## Finding the pressure that gives Rb2S (antifluorite) a target lattice parameter a

At which pressure does the lattice parameter a of Rb2S (antifluorite) come to 7.5842 Å, within 0.0300 Å? To answer this, PET-MAD-S 1.6 calculations are run in UPET 0.3.1 at several settings. Runs are available only at the following settings: 0, 1.5, 3 and 6 GPa.

A first run is made at 0 GPa. It gives 7.7559 Å. So far the value is too high. It is known that pressure usually shortens the lattice parameters, and this points to 1.5 GPa as the next setting. The run there returns 7.5732 Å. This value matches 7.5842 Å within the tolerance, which ends the search.